For WMoSe2S2 (Pm), which strain along [100] under uniaxial stress gives a minimum direct gap of 1.533 eV, within 0.010 eV? Each run is a GFN1-xTB calculation in tblite. The calculations can be done at 0, +1.5, +3 and +4.5 % and at no other setting.

First run: 0 %, giving 1.639 eV.

A value that is too high at an end setting leaves one direction open. The search takes that direction. +1.5 % gives 1.602 eV.

The last two runs define a straight line. It hits the target near +4.3 %. The run at +4.5 %, the nearest setting, gives 1.439 eV.

Draw a straight line through the last two results. It meets the target at roughly +2.8 %. Next run: +3 %, giving 1.526 eV.

The tolerance is met. The search stops here.